At which pressure does the minimum direct gap of ScInN2 (R-3m) come to 2.91 eV, within 0.02 eV? We answered this with LDA (VWN) calculations in FLEUR MaX-R8.1. We took the structures from earlier relaxations with PBEsol. Only 0, 2, 4 and 8 GPa are available as settings for the runs.

At 0 GPa, the result is 2.59 eV. An extreme setting was tried first. It gave a value that was too low, which left settings on one side only. The second run, with 2 GPa, gave 2.67 eV. The linear estimate is 8.0 GPa. The nearest setting we can use is 8 GPa. It gives 2.90 eV. The target was 2.91 eV, and this result is within the tolerance. The search ended after three runs.